Which strain along [001] under uniaxial stress brings the band gap of AlGa3P4 (Pmm2) to 1.57 eV? We accept anything within 0.02 eV. To find out, we run PBE+D3(BJ) in GPAW. There are runs at -3, -2, -1 and 0 %. Those are the only settings we can use.

We start at 0 %. The result is 1.65 eV.

With the extreme setting yielding an excessive value in the first run, the remaining candidates all lie on a single side. The subsequent calculation at -1 % returns 1.56 eV.

That is close enough to the target. The search took two runs.

For exactly 1.57 eV, interpolation between the runs points to about -0.89 %.